Calculations with r2SCAN in the unnamed plane-wave code were made for one candidate after another, to find among 14 crystals that contain titanium one with a refractive index of 2.67 within 0.03. The following table gives the band gap of the candidates, as found in earlier calculations.

```
candidate	structure	band gap (eV)
HfTi3O8	Amm2	3.3
PbTiO3	R3m	2.6
TiO2	P4_2/mnm	2.2
ZrTi3O8	Pm	3.4
BaSrZrTiO6	F-43m	2.9
ThTi2O6	C2/m	3.4
Y2Ti2O7	Fd-3m	3.3
KLaTi2O6	Amm2	2.3
Sr2ZrTiO6	I4/m	3.1
HfTiO4	I4_1md	2.8
TiGeO4	F-43m	4.9
SrCaTi2O6	R3	4.1
SrTiO3	P4mm	2.3
MgTiO3	R-3	4.1
```

Since earlier results for crystals that contain titanium had mostly paired a larger band gap with a lower refractive index, this relation was used to pick the next candidate.

1. TiGeO4 was calculated first and gave 1.59.
2. This was too low, so a crystal with a smaller band gap came next: TiO2, with 2.2 eV. It gave 2.65.

This was the crystal that had been looked for, and the search ended.